For Cr3Co3Ir2 (P-6m2), the volume per atom should come to 11.262 Å³, within 0.020 Å³. Calculations with LDA in the unnamed code determine the biaxial strain in the (0001) plane needed. Calculations are available only at the following settings: -0.8, 0, +0.8 and +1.6 %.

The first run, at 0 %, gives 11.152 Å³. The value so far is too low. Since stretching a crystal usually gives it more volume, the next run moves to +1.6 %, which gives 11.397 Å³. From the last two runs, a linear estimate gives about +0.72 %. The closest available setting, +0.8 %, yields 11.275 Å³. With this value inside the tolerance, no further runs are needed.